### Formation energy screening across crystals that contain zinc

Among 12 crystals that contain zinc, I searched for a formation energy of −0.744 eV/atom within 0.080 eV/atom, running optB88-vdW in SIESTA for one candidate at a time.

Known beforehand for each candidate is its mean atomic mass:

| candidate | mean atomic mass (u) |
|---|---|
| HfZn (CsCl type) | 121.9 |
| NaZnGe (P4/nmm) | 53.7 |
| Zn2Cd3HgSe6 (P3m1) | 95.2 |
| ZnCdSn2O4 (P4/mmm) | 59.9 |
| Na6ZnSb2 (C2/m) | 49.6 |
| Mg2ZnCdO4 (P4/mmm) | 36.3 |
| ZnSnS2 (Imma) | 62.1 |
| ZnCdSeS (R3m) | 72.2 |
| Zn6Se5S (Cm) | 68.3 |
| MgZn5O6 (P31m) | 37.3 |
| SrZnO2 (P4/mmm) | 46.2 |
| ZnGe2SnO5 (P3m1) | 45.5 |

For crystals that contain zinc, previous results show a trend: higher mean atomic mass, mostly higher formation energy. The choice of candidates follows it.

I started with Zn2Cd3HgSe6. Result: −0.561 eV/atom. Above target, so the next candidate has a lower mean atomic mass: ZnCdSeS at 72.2 u. It gives −0.724 eV/atom. This crystal meets the target within the tolerance. Total: two runs.